Search for a specific minimum direct gap among crystals that contain lead

The question is which of 13 crystals that contain lead has a minimum direct gap of 4.5 eV, within 0.1 eV. The minimum direct gap was calculated for one candidate at a time, with HSE06@PBE in GPAW. The geometries used here come from an earlier relaxation with r2SCAN.

The mean atomic mass of each candidate is already known and is listed below.

```
candidate             mean atomic mass (u)
CaSn2PbO6 (Pmm2)                     58.07
PbF2 (P4_12_12)                      81.73
SrZrSnPbO6 (F-43m)                   60.07
BePb2SeS2 (P3m1)                     94.42
BaZr2PbO6 (Cm)                       62.30
ZnPbS2 (R3m)                         84.17
PbBrF (P4/nmm)                      102.03
Pb8Se5S3 (Pmm2)                     134.29
BaSn2PbO6 (Pmm2)                     67.79
Cs2Pb2BrCl5 (I4/mmm)                 93.74
Pb2SO5 (C2/m)                        65.81
TaPb2BiO6 (Amm2)                     90.03
CsKPbH6O6 (R3)                       32.08
```

Earlier results for crystals that contain lead show that those with a higher mean atomic mass mostly have a smaller minimum direct gap, and this is used to guide the choice of candidates. The calculation for Pb8Se5S3, the first candidate, gives 0.7 eV. That is too low, so the next candidate should have a lower mean atomic mass: BaZr2PbO6, at 62.30 u. It gave 5.1 eV. A linear estimate from the last two results points to a mean atomic mass near 72.12 u. The closest remaining candidate is BaSn2PbO6, at 67.79 u, which gives 3.4 eV. Since the result is below the target, I chose a crystal with a lower mean atomic mass, namely Pb2SO5 (65.81 u), which gave 4.5 eV. With this result, the crystal sought has been found, after four runs.